**Selecting among films that contain vanadium by density of states near the Fermi level**

Using PBE in GPAW, we calculate the density of states near the Fermi level of 12 films that contain vanadium one by one until a value of 0.36 states/eV per atom, within 0.04 states/eV per atom, is found. The following table lists the mean nearest-neighbour distance of the candidates, taken from earlier calculations.

| candidate | crystal structure | film | mean nearest-neighbour distance (Å) |
|---|---|---|---|
| TiVGe4(110) | F222 | 6.5 Å | 2.53 |
| TiVSi4(010) | P2_1/m | 3.6 Å | 2.44 |
| VS(100) | Pnma | 8.8 Å | 2.32 |
| VN(11-20) | WC type | 8.2 Å | 2.00 |
| VW(100) | Cmmm | 7.7 Å | 2.57 |
| Ta2VC3(001) | Immm | 18.6 Å | 2.15 |
| V3Al2Fe5(110) | – | 10 Å, Al at the surface | 2.38 |
| CaV2As2(11-20) | P-3m1 | 5.9 Å | 2.49 |
| NbV(010) | – | 14 Å, V at the surface | 2.65 |
| TaV2B3(001) | – | 9 Å, Ta at the surface | 2.01 |
| VO2(001) | rutile | 4.3 Å | 1.82 |
| VCo2Sn(110) | Heusler | 6.4 Å | 2.51 |

Earlier results for films that contain vanadium link a larger mean nearest-neighbour distance to a higher density of states near the Fermi level in most cases, and the candidates are chosen accordingly. For TiVSi4(010), the first candidate, the density of states near the Fermi level comes out as 0.56 states/eV per atom. Since the result exceeds the target, the next candidate has a smaller mean nearest-neighbour distance. This is VS(100) (2.32 Å), which gives 0.82 states/eV per atom. The result for VS(100) moved away from the target, against the rule of thumb, so the mean nearest-neighbour distance is not the only factor. The search continues. Being above the target, the result calls for a smaller mean nearest-neighbour distance. The next candidate, TaV2B3(001) at 2.01 Å, gives 0.38 states/eV per atom. The search is thus complete after three runs, with this crystal as the result.